The task is to locate the shear strain between [11-20] and [1-100] at which BN (wurtzite) reaches a minimum direct gap of 8.637 eV, with a tolerance of 0.003 eV. Calculations were done with TPSS in Quantum ESPRESSO 7.5. Before these calculations, all structures were relaxed using HSE06. Only the following settings can be checked: 0, +0.75, +1.5 and +2.25 %.

First, at 0 %: 8.643 eV.

The first run used the setting at one end of the range, and its value came out too high. Only settings on one side remain, so +1.5 % is next. It gives 8.614 eV.

Since the results at 0 % and +1.5 % bracket the target, the next run is at +0.75 %, which lies between them. Result: 8.636 eV.

Since this is within tolerance, the search ends after three runs.